## Solution: choosing the biaxial strain in the (001) plane that gives Ta2NbN3 (Imm2) its wanted volume per atom

Sought is the biaxial strain in the (001) plane that brings the volume per atom of Ta2NbN3 (Imm2) to 11.614 Å³, to within 0.030 Å³, as calculated with PBEsol in VASP. At settings other than -1.2, 0, +1.2 and +2.4 %, no runs are possible.

A first calculation at +1.2 % yields 11.420 Å³.

Here the value is too low. It is known that stretching a crystal usually gives it more volume, so +2.4 % is chosen next. The run gives 11.597 Å³. The search therefore ends here, after two runs, with a result close enough to 11.614 Å³.